The aim is to identify which of 10 crystals that contain cadmium has a density of 6.30 g/cm³, to within 0.06 g/cm³. The density is calculated with MS2 in GPAW, one candidate at a time. The table below gives the mean atomic mass of the candidates, known before the search begins.

<table>
<tr><th>candidate</th><th>mean atomic mass (u)</th></tr>
<tr><td>LiCd2Ge (F-43m)</td><td>76</td></tr>
<tr><td>Cd2TeSe (P3m1)</td><td>108</td></tr>
<tr><td>CdTe (zinc blende)</td><td>120</td></tr>
<tr><td>BaCd2As2 (P-3m1)</td><td>102</td></tr>
<tr><td>In2CdS4 (spinel)</td><td>67</td></tr>
<tr><td>CdAsP (I2_12_12_1)</td><td>73</td></tr>
<tr><td>Cd2PbSe3 (I-4m2)</td><td>111</td></tr>
<tr><td>CdTe (NiAs type)</td><td>120</td></tr>
<tr><td>CdGeAs2 (I-42d)</td><td>84</td></tr>
<tr><td>Ga2CdTe4 (I-4)</td><td>109</td></tr>
</table>

As earlier results for crystals that contain cadmium show, those with a higher mean atomic mass mostly have a higher density as well, and this relationship informs the order in which candidates are examined.

The first candidate is CdTe (NiAs type), with a density of 7.30 g/cm³.

This value is too high, so a crystal with a lower mean atomic mass is considered next: BaCd2As2, whose mean atomic mass is 102 u. It gives 6.26 g/cm³.

The result matches the target of 6.30 g/cm³ within the tolerance, so this crystal is identified as the one sought.